Setting the maximum zone-centre phonon frequency without LO shift of LiAgBrCl (P4/mmm) by variation of biaxial strain in the (100) plane

Target for this series: a maximum zone-centre phonon frequency without LO shift of 170.6 cm⁻¹ for LiAgBrCl (P4/mmm), within 2.0 cm⁻¹, by adjusting the biaxial strain in the (100) plane. Calculations are done with PBE in GPAW. It should be recorded that runs were possible at -2.4, -1.2, 0, +1.2 and +2.4 % and at no other settings.

The first run, at 0 %, gave 150.8 cm⁻¹. As the value is too low and the direction is not yet known, a second point was calculated at -2.4 %. The result was 171.2 cm⁻¹.

This result falls within the accepted tolerance around the target of 170.6 cm⁻¹. No further setting was tested. For a result of exactly 170.6 cm⁻¹, interpolation between the runs indicates about -2.33 %.